Screening crystals of space group Pm-3m for a given value of bulk modulus

The task is to find, among 11 crystals of space group Pm-3m, a crystal whose bulk modulus lies within 10.0 GPa of 73.8 GPa. Candidates are calculated one after the other with AM05 in VASP 6.6.1. Earlier calculations provide the volume per atom for every candidate, as listed in the table.

| candidate | volume per atom (Å³) |
|---|---|
| TaMo3C4 | 10.3 |
| Bi | 33.6 |
| As | 19.4 |
| CaB6 | 10.1 |
| TaV3C4 | 9.4 |
| BaB6 | 10.9 |
| Sn | 28.0 |
| Se | 21.6 |
| LaB6 | 10.1 |
| Sb | 28.7 |
| La3SnO | 24.9 |

Since earlier results for crystals of space group Pm-3m show that those with a larger volume per atom mostly have a lower bulk modulus, the volume per atom of each candidate offered a guide to where its bulk modulus would lie.

For the first candidate, TaV3C4, the calculated bulk modulus is 328.9 GPa. The result is too high. Turning to a larger volume per atom, the next candidate is Sb (28.7 Å³), which gives 63.5 GPa. A straight line through the last two results puts the target at a volume per atom of about 28.0 Å³. Of the candidates left, Sn comes nearest (28.0 Å³), and it gives 53.5 GPa. Against the rule of thumb, Sn took the result further from the target. The volume per atom is therefore not all that matters, and the search proceeds. With the value too low, a candidate with a smaller volume per atom follows. La3SnO, whose volume per atom is 24.9 Å³, gives 75.9 GPa. This crystal is the one that was looked for, and the search ends after four runs.